Which of the crystals of space group R3m has the wanted minimum optical phonon frequency

Which of 14 crystals of space group R3m has a minimum optical phonon frequency of 34.4 cm⁻¹, within 3.0 cm⁻¹? The minimum optical phonon frequency is calculated for one candidate at a time with PBEsol in the unnamed plane-wave code. The candidates and their mean nearest-neighbour distances from earlier calculations are listed in the table.

| candidate | mean nearest-neighbour distance (Å) |
|---|---|
| AlGa3As2P2 | 2.3883 |
| InN | 2.1580 |
| Hg5Te4Se | 2.7686 |
| Hf2GeSn | 2.7542 |
| AgSbS2 | 2.5290 |
| Al2In3N5 | 2.0053 |
| HfGe2N4 | 1.9761 |
| ZnGaIn3CdO8 | 2.0615 |
| GaIn6As7 | 2.5939 |
| In5As3N2 | 2.3533 |
| ZnO | 1.9694 |
| ScBAsP | 2.1418 |
| CaPCN | 1.6562 |
| Mg2Cd3Te5 | 2.7985 |

The candidates are crystals of space group R3m. In earlier results for such crystals, a larger mean nearest-neighbour distance mostly went with a lower minimum optical phonon frequency. This rule guides the search.

Hg5Te4Se goes first and gives 15.9 cm⁻¹. That is too low. The next candidate has a smaller mean nearest-neighbour distance. It is GaIn6As7, at 2.5939 Å, and it gives 24.8 cm⁻¹. A straight line through the last two results reaches the target at a mean nearest-neighbour distance near 2.4055 Å. The closest candidate still left is AlGa3As2P2 (2.3883 Å), which gives 53.6 cm⁻¹. Joining the last two results with a straight line gives a target mean nearest-neighbour distance of about 2.5254 Å. Next is AgSbS2, the closest left at 2.5290 Å. It gives 32.4 cm⁻¹. This crystal matches the target. The search ends after four runs.